Here the goal is a Debye temperature of 272.0 K, to within 10.0 K, and the candidates are 12 crystals with the antifluorite structure. Using MACE-MPA-0 in MACE, we calculate them one at a time.

The table below collects the volume per atom of each candidate, taken from earlier calculations.

```
candidate  volume per atom (Å³)
Li2O                      8.449
Li2Se                    18.451
Ir2Sb                    18.335
Al2Ni                    15.199
Mg2Pb                    27.544
Li2S                     15.680
Co2B                      9.456
Mg2Si                    21.267
Al2Cu                    16.150
Ir2P                     14.245
Li2Te                    23.048
Al2Ru                    16.895
```

The choice is guided by a pattern seen earlier in crystals with the antifluorite structure. Those whose volume per atom is larger mostly have a lower Debye temperature. Our first calculation, for Mg2Pb, gives 182.2 K. The result is below the target, so we turn to a crystal with a smaller volume per atom, namely Mg2Si (21.267 Å³), which gives 481.5 K. That is too high, so the next pick has a larger volume per atom: Li2Te, at 23.048 Å³. It gives 285.2 K. So the search closes without a find. To reach the target of 272.0 K, the guiding rule and the numbers gathered so far call for a volume per atom between 23.048 Å³ and 27.544 Å³. None of the candidates left to try sits there, and the nearest value we saw was 285.2 K, for Li2Te.